Crystals of space group Cm that contain selenium: selection by formation energy

Calculations with LDA in CP2K 2026.2, made for one candidate at a time, are used to identify which of 13 crystals of space group Cm that contain selenium has a formation energy of -0.353 eV/atom, within 0.020 eV/atom. Each candidate's mean nearest-neighbour distance, from earlier calculations, appears in the table below.

```json
[
  {"candidate": "Ga4Se3S", "mean nearest-neighbour distance (Å)": 2.39},
  {"candidate": "Zn4TeSeS2", "mean nearest-neighbour distance (Å)": 2.36},
  {"candidate": "Cd4TeSe2S", "mean nearest-neighbour distance (Å)": 2.59},
  {"candidate": "Ga4Te3Se3", "mean nearest-neighbour distance (Å)": 2.60},
  {"candidate": "Ge2BiSbTe4Se", "mean nearest-neighbour distance (Å)": 2.78},
  {"candidate": "Zn5PbSe3S3", "mean nearest-neighbour distance (Å)": 2.36},
  {"candidate": "GeSb2Te3Se", "mean nearest-neighbour distance (Å)": 2.87},
  {"candidate": "CoMoSe2S2", "mean nearest-neighbour distance (Å)": 2.30},
  {"candidate": "ZnInCuSe3", "mean nearest-neighbour distance (Å)": 2.41},
  {"candidate": "Bi2Sb2TeSe2S3", "mean nearest-neighbour distance (Å)": 2.65},
  {"candidate": "GeSn2TeSe3", "mean nearest-neighbour distance (Å)": 2.77},
  {"candidate": "Ge2Bi2Te3SeS", "mean nearest-neighbour distance (Å)": 2.70},
  {"candidate": "Al4Se3S", "mean nearest-neighbour distance (Å)": 2.38}
]
```

For crystals of space group Cm that contain selenium, earlier results indicate that the formation energy is mostly higher where the mean nearest-neighbour distance is larger. This trend guides the choice.

As a starting point, Zn4TeSeS2 is calculated, giving a formation energy of -0.696 eV/atom. Too low a result leads to Bi2Sb2TeSe2S3, a candidate with a larger mean nearest-neighbour distance (2.65 Å). The calculation gives -0.247 eV/atom. The last two results, on a straight line, point to a mean nearest-neighbour distance near 2.58 Å. Among the candidates not yet calculated, Cd4TeSe2S (2.59 Å) lies nearest and gives -0.500 eV/atom. Joining the last two results by a straight line gives a mean nearest-neighbour distance of roughly 2.62 Å for the target. With a mean nearest-neighbour distance of 2.60 Å, Ga4Te3Se3 is the closest of those left, and its result is -0.248 eV/atom. The search ended without a match. Based on the results gathered and the rule that guided the search, the wanted crystal was expected to have a mean nearest-neighbour distance between 2.59 Å and 2.60 Å, yet none of the untried candidates fell within that range. The closest result was that of Ga4Te3Se3, at -0.248 eV/atom.